### Screening crystals of space group P6/mmm by maximum zone-centre phonon frequency without LO shift

Goal: a maximum zone-centre phonon frequency without LO shift of 655.51 cm⁻¹, to within 40.00 cm⁻¹. The candidates are 14 crystals of space group P6/mmm. r2SCAN calculations in VASP are run for one at a time.

Earlier calculations give the volume per atom of each candidate. The table lists them.

| candidate | volume per atom (Å³) |
|---|---|
| FeSn | 18.354 |
| MgB2 | 9.510 |
| AlB2 | 8.431 |
| CdN2 | 17.741 |
| ScCo3B2 | 10.043 |
| ZrB2 | 10.289 |
| PrHg2 | 25.873 |
| VB2 | 7.769 |
| SnSb | 28.234 |
| WSe3 | 32.166 |
| TiB2 | 8.535 |
| HfB2 | 9.857 |
| WO3 | 15.067 |
| HfBe2 | 13.034 |

Among crystals of space group P6/mmm, a larger volume per atom mostly goes with a lower maximum zone-centre phonon frequency without LO shift. Earlier results show this. We use it to pick the next candidate.

The search begins with AlB2. It gives 1016.11 cm⁻¹. The value is above the target. Next is HfBe2, with a larger volume per atom of 13.034 Å³. It gives 633.14 cm⁻¹. This is within the tolerance. It is the crystal we were looking for.